This search looked for the biaxial strain in the (001) plane that brought the volume per atom of Fe4TeSe3 (Pmm2) to 16.28 Å³, within 0.03 Å³, using SevenNet-l3i5 calculations in SevenNet. Runs were possible only at -1, 0, +1 and +2 %.

The first run, at +2 %, gave 16.61 Å³. The value so far was too high. Since stretching a crystal usually gives it more volume, the next run used 0 %, which gave 16.27 Å³. Since this lay within the tolerance, the search was complete.